You wanted to know at which biaxial strain in the (001) plane Sr2HfSnO6 (C2/m) has a mean nearest-neighbour distance of 2.183 Å, to within 0.001 Å. I ran PBE in SIESTA at several settings to find out. Keep in mind that the calculations can only be done at -1, 0, +1 and +2 %.

At 0 %, the first result was 2.176 Å. With the current value too low, and given that stretching a crystal usually moves its atoms apart, the sensible next step was +1 %. It produced 2.184 Å. Since that falls inside the tolerance, no further runs were needed. In total it took two runs. Interpolating between the runs, exactly 2.183 Å would be reached at about +0.87 %.